The volume per atom of SiGe (P6_3mc) depends on the biaxial strain in the (10-10) plane. We seek the setting that gives 21.52 Å³, within 0.03 Å³, using calculations with HSE06 in the unnamed plane-wave code. Calculations are available only at the following settings: -0.5, 0, +0.5 and +1 %.

We begin at +1 %, which yields 21.70 Å³. We know from physics that stretching a crystal usually gives it more volume. With the present value too high, the appropriate next setting is 0 %, and the calculation there gives 21.36 Å³. From a linear estimate based on the last two runs, the target should be reached at about +0.47 %. The run at +0.5 %, the nearest possible setting, gives 21.53 Å³. The result therefore meets the target within the tolerance. In total, three runs were needed.